## Searching among crystals of space group Pmn2_1 for a prescribed volume per atom

Which of 13 crystals of space group Pmn2_1 has a volume per atom of 12.95 Å³, within 0.20 Å³? Calculations with MACE-MPA-0 in MACE answer this, one candidate at a time.

Each candidate's mean atomic mass is known beforehand, as the following table shows.

| candidate | mean atomic mass (u) |
|---|---|
| TaIrSi2 | 107.3 |
| VWO5 | 45.0 |
| AlCu2Sb | 69.0 |
| GaBAsN | 42.4 |
| Nb2AsP | 72.9 |
| OsAsP | 98.7 |
| SnSiO4 | 35.1 |
| Ga6BiSbAs4 | 87.4 |
| CoNiGe2 | 65.7 |
| RuAsP | 69.0 |
| TiNiSi2 | 40.7 |
| PtIrGe2 | 133.1 |
| PdPtSiGe | 100.6 |

Among crystals of space group Pmn2_1, a higher mean atomic mass has mostly gone together with a larger volume per atom in earlier results. The search makes use of this tendency.

1. We begin with PdPtSiGe, for which the calculation gives 15.79 Å³.
2. This is too high, so a crystal with a lower mean atomic mass comes next: Nb2AsP, whose mean atomic mass is 72.9 u. It gives 16.48 Å³.
3. Contrary to the rule of thumb, Nb2AsP takes the result further from the target, which shows that the mean atomic mass is not the only factor at work. We continue the search all the same. To bring the result down, a crystal with a lower mean atomic mass is chosen, namely VWO5 at 45.0 u, and it yields 13.52 Å³.
4. Joining the last two results by a straight line suggests a mean atomic mass of about 39.6 u for the target. Among the crystals not yet calculated, TiNiSi2, with 40.7 u, lies nearest, and its result is 12.87 Å³.

That agrees with 12.95 Å³ within the tolerance, so this crystal is the one we were looking for.